For LaLuO3 (Pnma), the biaxial strain in the (100) plane giving a density of 8.51 g/cm³, within 0.02 g/cm³, was sought. The runs used SevenNet-0 in SevenNet. Runs were available for -3.6, -2.4, -1.2 and 0 %, and only for these.

The run at 0 % came first and yielded 8.17 g/cm³. The value so far was too low. Because stretching a crystal usually lowers its density, the next run used -2.4 %, which gave 8.40 g/cm³. The straight line through the last two points crossed the target at about -3.5 %. At -3.6 %, the nearest setting, the result was 8.52 g/cm³. The result lay within the tolerance of the target, so no further runs were made.